We look for the pressure that gives ZrSnPb2O6 (R3m) an effective hole mass of 0.814 mₑ, within 0.008 mₑ. Each run is an LDA calculation in CP2K. Runs were possible at a fixed set of settings only. These were 0, 2.5, 5 and 7.5 GPa.

We start at 2.5 GPa. The result is 0.751 mₑ. This falls short of the target. A single run cannot show the trend, so we test 5 GPa. It gives 0.702 mₑ. A linear estimate from the last two results points to about -0.7 GPa. We run the closest setting, 0 GPa, and get 0.815 mₑ. That meets the target of 0.814 mₑ, so the search is over.